Target: a minimum optical phonon frequency of 116.17 cm⁻¹, within 3.00 cm⁻¹, for one of 11 crystals of space group Pmn2_1. Calculations are done one at a time with PET-OMAD-S in UPET 0.3.1. The table below gives the volume per atom of the candidates as found in earlier calculations.

```
candidate  volume per atom (Å³)
InPd2P                     16.4
WBiP                       20.5
Si2Ge3Sn                   23.5
HfAlN                      13.1
Zn2GaAgS4                  20.1
Al2PN                      14.6
AuIrGe2                    16.5
IrSbS                      19.0
NbWC                       12.9
Ru2SiGe                    13.8
CuAg2Sb                    17.3
```

Among crystals of space group Pmn2_1, a larger volume per atom mostly goes with a lower minimum optical phonon frequency, according to earlier results. The choice follows this. Starting with Si2Ge3Sn, the minimum optical phonon frequency comes out at 38.44 cm⁻¹. The result is below target. Next comes InPd2P, whose volume per atom is smaller at 16.4 Å³, and it gives 75.76 cm⁻¹. To bring the value up, NbWC is chosen (volume per atom 12.9 Å³, smaller). Result: 117.01 cm⁻¹. Match found. The search ends with this crystal.